This part of the work searches over strain along [11-20] under uniaxial stress for NaInO2 (R-3m) until its transverse strain matches −0.219 % to within 0.050 %, using MACE-MPA-0 calculations in MACE. The available settings are -2, -1, +1 and +2 %, and nothing in between can be run.

Starting from +2 %, we get −0.472 %.

Our current value is too low, and a crystal that is stretched in one direction usually shrinks across it. That tells us which side to search, so the next setting was −1 %, giving 0.251 %.

The linear estimate from the two most recent runs is about +1.0 %, so we went to the nearest available setting, +1 %. That gives −0.240 %.

With that inside the tolerance, we can stop. The search used three runs altogether.